At what pressure does the maximum zone-centre phonon frequency without LO shift of LaC2 (I4/mmm) reach 1659 cm⁻¹, within 1 cm⁻¹? We answer this with PBEsol calculations in VASP 6.6.1. Only a fixed set of settings can be run: 0, 4, 8 and 12 GPa.

Our first setting is 0 GPa. It gives 1650 cm⁻¹. Since the first setting was at the end of the list and gave a value that is too low, the remaining settings all lie on one side. We take 4 GPa. The result is 1660 cm⁻¹. The search ends here, after two runs, since this result meets the target within the tolerance. If we interpolate between the runs, the value hits exactly 1659 cm⁻¹ at about 3.60 GPa.